Strain along [1-100] under uniaxial stress as a control parameter for the volume per atom of CrMo3N4 (P-3m1)

The target is a volume per atom of 9.299 Å³ for CrMo3N4 (P-3m1), within 0.008 Å³. The corresponding strain along [1-100] under uniaxial stress is located by a sequence of PBEsol calculations in the unnamed plane-wave code. Within the present scheme, calculations are possible exclusively at -1.6, -0.8, 0, +0.8 and +1.6 %.

A first calculation at −0.8 % gives 9.285 Å³. The current value is too low. It is known that stretching a crystal usually gives it more volume. The search therefore moves to 0 %, which yields 9.323 Å³. The available settings do not include one that reaches 9.299 Å³ within the tolerance. The results for the neighbouring settings −0.8 % and 0 % lie on either side of it, with −0.8 % the closer at 9.285 Å³. Linear interpolation between these results gives about −0.51 %.